Finding a target band gap among films with (100) faces

Which of these 12 films with (100) faces reaches a band gap of 2.031 eV within 0.100 eV? Running them in turn with r2SCAN in the unnamed plane-wave code.

Below is the mean nearest-neighbour distance for every candidate, taken from earlier calculations.

| candidate | crystal structure | film | mean nearest-neighbour distance (Å) |
|---|---|---|---|
| ZrTiO4(100) | Pmma | 9.7 Å | 1.9414 |
| Ag2HgGeSe4(100) | I-42m | 5.9 Å | 2.4147 |
| BeCdSn2P4(100) | I-4 | 11.3 Å | 2.3231 |
| Sr2HfSnO6(100) | I4/m | 5.8 Å | 2.0808 |
| GaAg2BS4(100) | I-4 | 8.2 Å | 2.0965 |
| IrRu2(100) | Immm | 8.1 Å | 2.5591 |
| GaCuO2(100) | Pna2_1 | 8.0 Å | 1.8407 |
| NbW5Mo3(100) | – | 10 Å, Mo at the surface | 2.6462 |
| Ta2VC3(100) | Immm | 9.2 Å | 2.0835 |
| NiAg2Sn(100) | Pmn2_1 | 6.8 Å | 2.7210 |
| Bi2SO2(100) | Pnnm | 3.8 Å | 2.2417 |
| YRh2Ge2(100) | I4/mmm | 6.1 Å | 2.5360 |

Earlier results on films with (100) faces: as the mean nearest-neighbour distance rises, the band gap mostly falls. A larger mean nearest-neighbour distance usually means a smaller band gap. This guides which candidate to try.

Ag2HgGeSe4(100) first. Result: 1.406 eV.

This is below the target, so a crystal with a smaller mean nearest-neighbour distance is next: Bi2SO2(100), with 2.2417 Å. It gives 2.011 eV.

The crystal we looked for is found. The search ends.